The aim of this search is to find the biaxial strain in the (0001) plane at which the volume per atom of CrFeNi2P2 (P-62m) reaches 11.570 Å³, within 0.030 Å³. The question is answered with PET-OMat-S calculations in UPET. The calculations are possible at the settings -3, -1.5, 0, +1.5 and +3 % and at no others.

At +1.5 %, the first run gives a value of 11.400 Å³.

So far the value is too low. Since stretching a crystal usually gives it more volume, the next setting should lie on the side that corrects this, and +3 % was chosen. It gave 11.566 Å³.

With this result the target of 11.570 Å³ is met within the tolerance, and the search ends.